**AlP (zinc blende): reaching a target width of the top valence band by varying the pressure**

Question: at which pressure does the width of the top valence band of AlP (zinc blende) reach 4.04 eV, within 0.10 eV? Calculations with r2SCAN in the unnamed code answer it. Runs are available only at -2, -1, 0, 3, 7, 15, 22.5, 30, 50, 75 and 100 GPa.

Run 1 at 100 GPa gives 4.73 eV. The first run used the setting at the end of the range, and its value was too high. Only settings on one side remain. The next run uses 30 GPa and gives 3.64 eV. The last two runs, joined by a straight line, point to about 55.7 GPa. The closest available setting is 50 GPa, which gives 4.01 eV. This meets the target of 4.04 eV. No further runs.